# Screening of crystals of space group C2/m with respect to formation energy

Which of 11 crystals of space group C2/m has a formation energy of -2.73 eV/atom, within 0.06 eV/atom, was determined by calculating the formation energy of the candidates one by one with HSE06 in the unnamed plane-wave code.

The following table gives the known mean atomic mass for each candidate.

| candidate | mean atomic mass (u) |
|---|---|
| IrGe | 132 |
| Ca3ZrHf2N6 | 54 |
| Co2NiCuSn4 | 89 |
| Y2C3N6 | 27 |
| Pb7Se2S5 | 126 |
| Ca3Zr2HfN6 | 47 |
| GeSn2Te4 | 117 |
| Mg2VO3 | 25 |
| PdPt3Si8 | 76 |
| Al5Ni | 32 |
| Y3Sc2AlN6 | 39 |

Among crystals of space group C2/m, a higher mean atomic mass has been found in earlier results to go mostly with a higher formation energy, and the selection was guided accordingly. The search was started with PdPt3Si8, giving -0.44 eV/atom. Since the value exceeded the target, Mg2VO3, with a lower mean atomic mass of 25 u, was calculated next, yielding -2.70 eV/atom. With this value, the crystal sought was found, and no further candidates were examined.